**Finding the biaxial strain in the (0001) plane that gives La2SO2 (P-3m1) a chosen minimum direct gap**

At which biaxial strain in the (0001) plane does the minimum direct gap of La2SO2 (P-3m1) come to 5.244 eV, within 0.005 eV? We answer this with PBE0 calculations in Quantum ESPRESSO. The structures used here come from a relaxation with PBE. The available settings are -0.75, 0, +0.75 and +1.5 %. No others can be used.

A run at −0.75 % comes first. It returns 5.168 eV.

An extreme setting was tried first. The value there is too low. Only one direction is left open. Setting 0 % is run next. It yields 5.205 eV.

A straight line through the last two runs reaches the target at about +0.79 %. The nearest available setting is +0.75 %. It gives 5.242 eV.

This matches the target of 5.244 eV within the tolerance. The search ends after three runs.